# Searching over the pressure for a wanted change in volume per atom in CsRbPtCl6 (F-43m)

We look for the pressure that brings the change in volume per atom of CsRbPtCl6 (F-43m) to −10.2 % (tolerance 0.7 %), calculating with PET-OMat-S in UPET. Only a fixed set of settings can be run here: 1.5, 3, 4.5 and 6 GPa.

The first run, at 4.5 GPa, gives −20.4 %. That is too low. One run alone does not tell which way to go, so the next is at 1.5 GPa. It gives −10.4 %. That matches −10.2 % within the tolerance, so no more runs are needed.